The task: find the pressure at which YGa5Co (P4/mmm) has a volume per atom of 17.2 Å³, give or take 0.1 Å³. Calculations with PBE, run in the unnamed plane-wave code, will answer it. You cannot pick any value you like here. Runs are possible at 0, 1.5, 3 and 6 GPa, and at no other settings.

Our first try is at 0 GPa, and it gives 17.5 Å³.

So far the value is too high. Since pressure lowers the volume per atom, the next setting should lie on the side this points to, so we try 1.5 GPa. It gives 17.2 Å³.

Since this lies within the tolerance, no further runs are needed.